This section looks for the pressure that gives TaC (rock salt) a Young's modulus of 424 GPa, within 1 GPa. All runs use PET-OMAD-S in UPET 0.3.1. Calculations are available only at 0, 2, 4, 6 and 8 GPa.

The first run is at 0 GPa. It gives 401 GPa. A value that is too low came from the first run. That run used a setting at the end of the range. The remaining candidates all lie on one side. 4 GPa comes next. The result is 413 GPa.

A straight line through the last two runs reaches the target at about 7.7 GPa. The nearest available setting is 8 GPa. It gives 424 GPa. With 424 GPa, the run at 8 GPa is within the tolerance. The search ends here.